# Which of the crystals with the cubic perovskite structure has the longitudinal speed of sound we want

Our task is to find, among 14 crystals with the cubic perovskite structure, a crystal with a longitudinal speed of sound of 7.753 km/s, within 0.100 km/s. Each candidate gets its own rigid-ion Morse calculation in LAMMPS 22 Jul 2025.

The table gives the mean atomic mass of each candidate, which we know from the start:

```
candidate  mean atomic mass (u)
BaSnO3                     60.8
SrGeO3                     41.6
SrSnO3                     50.9
CaTiO3                     27.2
BaSiO3                     42.7
ScAlO3                     24.0
BaZrO3                     55.3
BaTiO3                     46.6
MgTiO3                     24.0
CaSnO3                     41.4
SrTiO3                     36.7
BaGeO3                     51.6
CaGeO3                     32.1
SrZrO3                     45.4
```

Among crystals with the cubic perovskite structure, a higher mean atomic mass mostly goes with a lower longitudinal speed of sound, judging by earlier results. That guides our choice here.

1. We begin with BaGeO3 and get 6.663 km/s.
2. That is too low, so we pick a crystal with a lower mean atomic mass: CaSnO3, at 41.4 u, which gives 7.323 km/s.
3. A straight line through the last two results puts the target at a mean atomic mass of about 34.8 u. Of the crystals left, SrTiO3 comes nearest, at 36.7 u, and gives 7.676 km/s.

So this is the crystal we are looking for, and we stop after three runs.